### MgZnGe2O6 (R3): setting the band gap by strain along [11-20] under uniaxial stress

For MgZnGe2O6 (R3), the strain along [11-20] under uniaxial stress is varied until the band gap reaches 2.965 eV, within 0.004 eV. Each value comes from PBEsol in VASP 6.6.1. Runs are only possible at the settings -2.4, -1.6, -0.8 and 0 %.

The first run, at 0 %, gives 2.893 eV. Since the first run already sat at the end of the range and fell short of the target, only settings on one side are left. Next is -1.6 %: 2.956 eV. The last step went the right way but not far enough, so the next run is at -2.4 %. It gives 2.978 eV. Neither -2.4 % nor -1.6 % gives a result within the tolerance, although the target 2.965 eV lies between them and no setting lies in between. Of the two, -1.6 % is closer, with 2.956 eV. A linear estimate places the target at about -1.93 %.

The runs discussed on this page are summarised in the table below, in the order they were made.

| strain (%) | band gap (eV) |
|---|---|
| 0 | 2.893 |
| -1.6 | 2.956 |
| -2.4 | 2.978 |